This record follows a search through 12 crystals of space group Fm-3m for a transverse speed of sound of 5.527 km/s, within 0.100 km/s. Each candidate is calculated in turn with PBEsol, using the unnamed code.

Each candidate's mean atomic mass is known in advance and appears in the table below.

```
candidate,mean atomic mass (u)
SrNb2PbO6,57.66
Ba2TiPbO6,62.57
Cs2SnCl6,66.36
KBaV2O6,37.43
SrMgTi2O6,30.37
Ba2FeBiO6,63.55
Na6CdI8,84.37
Ca2SiGeO6,27.69
Ba2TaRuO6,65.27
KBaTi2O6,36.82
Ba2TiTaO6,59.95
TiPd7,99.10
```

We rely on a trend seen in earlier results for crystals of space group Fm-3m. Those with a higher mean atomic mass mostly have a lower transverse speed of sound.

We start with Ba2TiTaO6. Its transverse speed of sound is 3.741 km/s. Since the value falls short of the target, SrMgTi2O6 was taken next because of its lower mean atomic mass of 30.37 u. The result is 4.914 km/s. The value lies below the target. The next candidate, Ca2SiGeO6, has a lower mean atomic mass of 27.69 u and yields 5.483 km/s. This is the crystal we were looking for, and the search ends here.